Search among crystals that contain oxygen for a prescribed density

The search covers 15 crystals that contain oxygen, with the aim of finding a density of 2.9 g/cm³ (tolerance 0.2 g/cm³). Candidates were calculated one after another with PBE+D3(BJ) in VASP.

For all candidates, the mean atomic mass is already known and is given in the following table.

\begin{tabular}{lrr}
\hline
candidate & structure & mean atomic mass (u) \\
\hline
SnPbO2 & P4/nmm & 89 \\
SiGeO4 & C2 & 27 \\
ScAlO3 & R3m & 24 \\
MgSn2O3 & Cmm2 & 52 \\
W2Se3O3 & Cmm2 & 82 \\
Sb2CO5 & Imm2 & 42 \\
SnSO & P-4m2 & 56 \\
AlBiO3 & Pmm2 & 57 \\
MgCdSn2O4 & Pm & 55 \\
Mg2H2O3 & P-3m1 & 14 \\
Ga2CO & R3m & 42 \\
HfZnAl2O6 & P-3m1 & 39 \\
MgSnO2 & Imma & 44 \\
TiAlO3 & P3m1 & 25 \\
AlAuO2 & P4/mmm & 64 \\
\hline
\end{tabular}

Earlier results for crystals that contain oxygen show that those with a higher mean atomic mass mostly have a higher density. This trend guided the choice of candidates.

1. For MgCdSn2O4, the first candidate, the calculated density is 5.5 g/cm³.
2. Since the value exceeds the target, TiAlO3 was taken next because of its lower mean atomic mass of 25 u. The result is 3.8 g/cm³.
3. The result is too high. The next candidate, Mg2H2O3, has a lower mean atomic mass (14 u) and gives 2.8 g/cm³.

This crystal meets the criterion, and the search stops here.